Tuning the density of states near the Fermi level of MgTiB4 (P6/mmm) by thickness of a film with (11-20) faces

For MgTiB4 (P6/mmm), we look for the thickness of a film with (11-20) faces that gives a density of states near the Fermi level of 0.334 states/eV per atom within 0.008 states/eV per atom. The density of states near the Fermi level is calculated with LDA, using GPAW 26.7.0. Only the following settings can be used in a run: 4.5, 6, 7.5 and 9 Å.

The first setting tried is 6 Å, which gives 0.438 states/eV per atom.

The value is above the target. With only one run we cannot tell which way to move, so we try 7.5 Å. The result is 0.351 states/eV per atom.

That was a step in the right direction, though not far enough. At 9 Å, further on, the result is 0.331 states/eV per atom.

The run at 9 Å gives 0.331 states/eV per atom and meets the target. In total, three runs were made.